Sought is the strain along [100] under uniaxial stress that brings the transverse strain of Mg2Pb3Se5 (I4/mmm) to −0.3 %, to within 0.1 %, as calculated with PET-OMat-S in UPET 0.3.1. The setting must be one of -1.6, -0.8, +0.8 and +1.6 %, as no other runs are possible.

Starting at +1.6 %, the result is −0.5 %. Next step: −0.8 %, chosen because the value is too low and a crystal that is stretched in one direction usually shrinks across it. This run gives 0.2 %. Drawing a straight line through the last two results puts the target at about +0.91 %, so +0.8 % is run next and gives −0.2 %. This is within the tolerance, so the search ends here.